The question is at which biaxial strain in the (001) plane the mean nearest-neighbour distance of In4SbAs2P (Cm) reaches 2.590 Å, within 0.001 Å. Calculations with PBEsol in GPAW are used to answer it. Runs can be carried out at -2.25, -1.5, -0.75 and 0 %, and at no other setting.

The first setting tried is -1.5 %. It gives 2.596 Å. Because stretching a crystal usually moves its atoms apart, the search can respond to a value that is too high in a definite way. It continues with -2.25 %. That run gives 2.590 Å. With this value the target is reached within the tolerance. The search is complete.